## Thickness of a film with (0001) faces as a handle on the surface energy of TaSi2 (P6_222)

Task: find the thickness of a film with (0001) faces at which the surface energy of TaSi2 (P6_222) reaches 2.334 J/m², within 0.003 J/m². Each trial is a PBE calculation in VASP 6.6.1. For this exercise, the available settings are limited to 4.4, 6.6, 8.8 and 11 Å.

The search begins at 11 Å, which gives 2.365 J/m².

Since the starting setting was an extreme one and its result came out too high, the search can only move in one direction. Trying 6.6 Å gives 2.334 J/m².

Since this is within the tolerance, no further runs are needed. In total the search took two runs.